The task here is to find the share of Te replaced by Se at which the volume per atom of ZnBeTe2 (R3m) comes to 21.002 Å³, within 0.300 Å³. We answer it by calculation with HSE06 in the unnamed plane-wave code. For this question the available settings are 0, 33.3, 50, 83.3 and 100 %, and the answer must be drawn from among them.

At 33.3 %, the starting point, the result is 23.658 Å³. Too high, then. To learn which way the value moves, a second run is made at 50 %, yielding 22.775 Å³. By a linear estimate from the two latest runs the target lies at about 84 %, so the next run is made at 83.3 %, the nearest setting available. It gives 20.973 Å³. The result meets the target of 21.002 Å³ within the tolerance, which ends the search after three runs.

It is useful to see the whole sequence at once, and the table below gives each run in the order in which it was made.

```
share replaced (%),volume per atom (Å³)
33.3,23.658
50,22.775
83.3,20.973
```